Calculations with PET-OMat-S in UPET 0.3.1 were run for VCrO4 (Cmcm) to find the strain along [001] under uniaxial stress giving a volume per atom of 12.15 Å³, within 0.01 Å³. Only the settings -1.5, -1, -0.5 and 0 % were accessible to the calculations.

A first run was made at 0 %. It gave 12.25 Å³. The next setting followed from physics: stretching a crystal usually gives it more volume. As the value was too high, we ran −0.5 %, which gave 12.22 Å³. A linear estimate from the last two runs put the target at about −1.67 %, so we ran at −1.5 %, the closest setting available. It gave 12.15 Å³. With this result inside the tolerance, the search was complete after three runs.

The table below lists all runs described above, in the order in which they were made.

```
strain (%)  volume per atom (Å³)
0                          12.25
−0.5                       12.22
−1.5                       12.15
```